Which of 10 crystals that contain hafnium has a bulk modulus of 183 GPa, within 5 GPa? To answer this, the bulk modulus is calculated for one candidate at a time with PET-OMat-S in UPET 0.3.1.

The following table lists the mean nearest-neighbour distance of the candidates, drawn from calculations carried out earlier.

| candidate | structure | mean nearest-neighbour distance (Å) |
|---|---|---|
| SrHfN2 | R-3m | 2.3573 |
| HfTi5N6 | P2/m | 2.1249 |
| HfTaVN3 | P3m1 | 2.1658 |
| HfPdSi2 | Pmc2_1 | 2.5278 |
| Hf2WGeO8 | P2 | 1.9922 |
| Hf2Pd | I4/mmm | 2.8925 |
| Zr7HfC8 | C2/m | 2.3447 |
| ScHfCo2 | P4/mmm | 2.7123 |
| HfTaSi2 | R-3m | 2.6040 |
| Hf3TaSi8 | C222 | 2.6046 |

In earlier results for crystals that contain hafnium, a lower bulk modulus was mostly found where the mean nearest-neighbour distance was larger. This relation, limited to crystals that contain hafnium, is used to select candidates.

1. First, Hf2Pd is calculated, giving a bulk modulus of 130 GPa.
2. That falls short, so the next candidate is Hf3TaSi8, with a smaller mean nearest-neighbour distance of 2.6046 Å. The calculation gives 146 GPa.
3. This is too low, so the next candidate has a smaller mean nearest-neighbour distance: SrHfN2, with 2.3573 Å. It gives 151 GPa.
4. Too low, so the search moves to a smaller mean nearest-neighbour distance. HfTaVN3, at 2.1658 Å, yields 258 GPa.
5. A straight line through the last two results puts the target at a mean nearest-neighbour distance of about 2.3000 Å. Of the candidates left, Zr7HfC8 comes closest (2.3447 Å), and it gives 220 GPa.

The search was closed after five runs without a match. On the results so far and the rule guiding the search, the crystal sought should have a mean nearest-neighbour distance between 2.3447 Å and 2.3573 Å, yet none of the untried candidates falls within that interval. The closest value found was that of SrHfN2, at 151 GPa.